### Identifying a crystal with a given minimum direct gap among crystals of space group P3m1

The aim was to find, among 11 crystals of space group P3m1, a crystal whose minimum direct gap equals 2.06 eV to within 0.09 eV. Each candidate was calculated in turn using PBEsol in ABINIT. The crystal structures used in these calculations had previously been relaxed with PBE. The mean atomic mass, which is already known for every candidate, is listed below.

\begin{tabular}{lr}
\hline
candidate & mean atomic mass (u) \\
\hline
Mg2SeS & 39.91 \\
SiGe2 & 57.78 \\
Zn5CdTe6 & 100.41 \\
LaBiS3 & 88.81 \\
AlGa2In3N6 & 49.58 \\
ZnCd2SeS2 & 72.22 \\
Al2SbAs & 62.66 \\
YScO3 & 36.37 \\
MgZn2Hg3S6 & 79.10 \\
Y2Al5BN8 & 27.22 \\
YScInN3 & 48.45 \\
\hline
\end{tabular}

Among crystals of space group P3m1, earlier results show that a higher mean atomic mass generally goes with a smaller minimum direct gap. This trend guided the choice of candidates.

1. The first candidate, Al2SbAs, gave a minimum direct gap of 0.22 eV.
2. To raise the value, a candidate with a lower mean atomic mass was selected. Y2Al5BN8, with 27.22 u, gave 2.23 eV.
3. Joining the last two results by a straight line gives a mean atomic mass of approximately 30.22 u for the target. The candidate nearest to this, YScO3 (36.37 u), returned 3.88 eV.
4. Against expectation, YScO3 took the value further from the target. The mean atomic mass therefore does not determine the outcome on its own, and the search proceeded. With the result above the target, the search moved to SiGe2, whose mean atomic mass is higher at 57.78 u, and obtained 0.35 eV.
5. A linear estimate based on the two latest results puts the target near a mean atomic mass of 47.41 u. The nearest remaining candidate is YScInN3, with 48.45 u, which yielded 2.00 eV.

As the value lies within the tolerance, this is the crystal sought, found after five runs.